The question for Se (P3_121) is which strain along [11-20] under uniaxial stress gives a band gap of 0.311 eV within 0.007 eV. Runs with LDA in CP2K 2026.2 settle it. Runs are possible only at -2, -1, 0, +1 and +2 %, so the answer is limited to these settings.

Starting from +2 %, the calculation returns 0.346 eV.
Run one was made at the edge of the available settings. Its value was too high, which leaves settings on one side only. Setting 0 % comes next and gives 0.261 eV.
The straight line through the last two results meets the target at roughly +1.2 %. Running at the nearest setting, +1 %, gives 0.308 eV.
This is within the tolerance, so the search stops here.